My aim in this section is to find the biaxial strain in the (0001) plane at which Sc3InN4 (R-3m) attains a density of 5.54 g/cm³, to within 0.01 g/cm³. The calculations were done with PET-MAD-S 1.6, using UPET. The available data are limited to the settings -0.8, 0, +0.8 and +1.6 %.

A first calculation at 0 % yields 5.48 g/cm³. The search has so far produced a value that is too low. As stretching a crystal usually lowers its density, the setting to try next is -0.8 %. Its result is 5.55 g/cm³. This meets the target of 5.54 g/cm³ within the tolerance, which concludes the search.